### Finding the biaxial strain in the (001) plane that sets the mean nearest-neighbour distance of Ti2TaVSi4 (Pmmm)

Question: at which biaxial strain in the (001) plane does the mean nearest-neighbour distance of Ti2TaVSi4 (Pmmm) reach 2.5544 Å, within 0.0005 Å? We answer this with PBE calculations in Quantum ESPRESSO. Only the settings -3.6, -2.4, -1.2 and 0 % are available for runs.

Starting point: 0 %. This gives 2.5488 Å.
Run one sat at the edge of the available settings. The value it gave was too low. So the search can only move one way from here. Next up is −2.4 %, which gives 2.5543 Å.
That is close enough to 2.5544 Å. We stop after two runs.